Dependence of the electron affinity of InAs (zinc blende) on thickness of a film with (110) faces

The aim is to find the thickness of a film with (110) faces at which the electron affinity of InAs (zinc blende) reaches 4.486 eV, within 0.040 eV. This is determined by calculations with PBE in GPAW 26.7.0. Of all conceivable settings, runs are possible only at 4.4, 8.8, 13.1 and 17.5 Å.

The search was started at 13.1 Å, where a value of 4.342 eV was obtained. Being below the target, this value calls for a second run to show which way to go. At 4.4 Å, 3.591 eV was obtained. This moved away from the target. The direction was therefore reversed, and 17.5 Å gave 4.482 eV. The target of 4.486 eV is thereby met within the tolerance, and the search was stopped.